The aim is to find the strain along [001] under uniaxial stress at which Pb3TeS2 (I4/mmm) has a density of 8.187 g/cm³, within 0.005 g/cm³. Method: LDA in VASP. The search is limited to -1.5, -1, -0.5 and 0 %, as runs at other settings are not possible.

At -1.5 % the result is 8.226 g/cm³.

-0.5 % comes next, because stretching a crystal usually lowers its density and the value so far is too high. It gives 8.154 g/cm³.

A linear estimate from the last two runs puts the target near -0.96 %. The closest setting, -1 %, gives 8.190 g/cm³.

This is within the tolerance of the target, so the search ends.

For reference, the runs above are listed here in the order they were done.

```
strain (%),density (g/cm³)
-1.5,8.226
-0.5,8.154
-1,8.190
```